Our question concerns SiGe (Pm): which biaxial strain in the (001) plane yields a volume per atom of 23.8 Å³ within 0.1 Å³? We proceed by running GFN1-xTB calculations in tblite. Since calculations could be done at -1, 0, +1 and +2 % only, the question must be answered among these values.

We begin at 0 % and obtain 23.1 Å³. At present the result is too low. We know that stretching a crystal usually gives it more volume, and this points towards +2 %. That setting gives 23.8 Å³. That is close enough to 23.8 Å³, and the search stops after two runs.